# On the strain along [0001] under uniaxial stress required for a given band gap of TeO3 (R-3c)

This section seeks the strain along [0001] under uniaxial stress that brings the band gap of TeO3 (R-3c) to 3.35 eV within 0.02 eV, using a series of RS-DDH calculations in VASP. Prior to these calculations, all structures were relaxed with r2SCAN. The set of settings at which calculations were possible is limited to -1.5, 0, +1.5 and +3 %.

The search begins at 0 %, where the value obtained is 3.25 eV. As the value is too low and the direction of change is not yet known, a further calculation is performed at +1.5 %. It gives 3.11 eV. Drawing a straight line through the two most recent results suggests about -1.1 %. The run is therefore made at -1.5 %, the nearest available setting, and yields 3.36 eV. Since this agrees with the target of 3.35 eV to within the tolerance, the search concludes after three runs.